## Searching among crystals of space group P-43m for a given volume per atom

Task: among 9 crystals of space group P-43m, find one with a volume per atom of 16.393 Å³ ± 0.800 Å³. Each candidate is calculated separately with revTPSS in VASP 6.6.1.

The mean atomic mass of each candidate is already known:

| candidate | mean atomic mass (u) |
|---|---|
| Nb4Co4Si3Ge | 63.7 |
| AlB3Sb4 | 68.3 |
| Cd4Te3Se | 113.9 |
| Zn4Te3Se | 90.4 |
| Hg4Te3Se | 158.0 |
| Hg3PbTe4 | 164.9 |
| Hf3SnO8 | 65.2 |
| AlB3As4 | 44.9 |
| Si3Ge5 | 55.9 |

The mean atomic mass serves as a guide here, since earlier results for crystals of space group P-43m show that a higher mean atomic mass mostly comes with a larger volume per atom.

Starting with Cd4Te3Se, the volume per atom comes out at 33.671 Å³. The result is above the target. We move to a lower mean atomic mass and take AlB3As4 (44.9 u), which gives 15.995 Å³. This is the crystal that was looked for. Total: two runs.